For ThRh2Si2 (I4/mmm), the biaxial strain in the (100) plane is sought at which the density equals 9.41 g/cm³ to within 0.02 g/cm³. The runs are done with PET-OMat-S in UPET. Runs are available only at -1.2, 0, +1.2 and +2.4 %.

At 0 %, the first result is 9.52 g/cm³.

It is known that stretching a crystal usually lowers its density. The value so far being too high, +2.4 % was chosen next and gave 9.27 g/cm³.

A linear estimate points to roughly +1.1 %, so the next run is at the nearest setting, +1.2 %. It gives 9.40 g/cm³.

This lies within the tolerance of the target, so the search ends.